**Screening crystals that contain niobium for a given density**

Among 10 crystals that contain niobium, the search looks for a density of 7.5 g/cm³, allowing 0.2 g/cm³. Each candidate is calculated separately with PBEsol in Quantum ESPRESSO 7.5. For each candidate, the mean atomic mass is known in advance. The table lists it.

| candidate | structure | mean atomic mass (u) |
|---|---|---|
| Nb2B2SO7 | Cm | 29 |
| ZrHf2NbS8 | P-4m2 | 66 |
| HfNb | CsCl type | 136 |
| Nb4C3 | R-3m | 58 |
| HfNbC2 | P-3m1 | 74 |
| NbFeSb | half-Heusler | 90 |
| NbIr2WO8 | Pm | 66 |
| NbPt4MoSi6 | Pm | 95 |
| Ba3Zr2Nb2O12 | R-3m | 51 |
| Nb2VN3 | Cm | 46 |

For crystals that contain niobium, earlier results link a higher mean atomic mass to a higher density in most cases. Candidates are chosen with this in mind.

Run 1: NbPt4MoSi6, with a density of 10.7 g/cm³.

This is too high, so the next candidate has a lower mean atomic mass: Ba3Zr2Nb2O12, with 51 u. It gives 5.9 g/cm³.

The result falls short of the target. Next comes HfNbC2, whose mean atomic mass is higher at 74 u. Result: 10.0 g/cm³.

The last two results define a straight line that reaches the target at a mean atomic mass of about 60 u. The next candidate, Nb4C3 (58 u), gives 7.9 g/cm³.

The search ended without a match. From the results so far and the search rule, the wanted crystal should have a mean atomic mass between 51 u and 58 u. No untried candidate lies in that range. Closest result: Nb4C3, with 7.9 g/cm³.